Which of 15 crystals that contain aluminium has a band gap of 0.75 eV, within 0.10 eV? The band gap is calculated with PBEsol in VASP 6.6.1, one candidate at a time. Values of mean nearest-neighbour distance for the candidates, taken from earlier calculations:

```
candidate,mean nearest-neighbour distance (Å)
Mg2AlAgTe4 (I-42m),2.69
Al3Pd2 (P-3m1),2.53
KAl2AgF8 (Cmmm),1.96
Al2In5Sb2P5 (R3m),2.51
Ga3AlN4 (Cc),1.92
Eu2Al3Ga (R-3m),2.95
AlGaIn2Sb2As2 (Cm),2.57
GaAlSb2 (C222),2.80
TiAl2Pt3 (P-3m1),2.59
Al2GaIn3P6 (P3m1),2.43
Al5InSb5As (Pm),2.61
Al4TeSeS2 (Pm),2.36
Al3GaAs3P (Pmm2),2.41
Al2Ir (I4/mmm),2.62
Al4GaP5 (I-4),2.36
```

For crystals that contain aluminium, earlier results link a larger mean nearest-neighbour distance mostly to a smaller band gap. The search uses this to choose candidates.

Starting with Eu2Al3Ga gives 0.00 eV. This is too low, so a crystal with a smaller mean nearest-neighbour distance comes next: GaAlSb2, with 2.80 Å. It gives 0.00 eV. Since the value is too low, the search moves to a smaller mean nearest-neighbour distance: TiAl2Pt3 (2.59 Å), giving 0.00 eV. To bring the value up, Al3GaAs3P with a smaller mean nearest-neighbour distance (2.41 Å) is calculated next: 1.23 eV. A straight line through the last two points calls for a mean nearest-neighbour distance of about 2.48 Å. Al2In5Sb2P5, whose mean nearest-neighbour distance is 2.51 Å, comes nearest and gives 0.00 eV. A linear estimate from the last two results places the target near a mean nearest-neighbour distance of 2.45 Å. The closest remaining candidate is Al2GaIn3P6, at 2.43 Å, giving 0.80 eV. This crystal meets the target 0.75 eV within the tolerance and ends the search after six runs.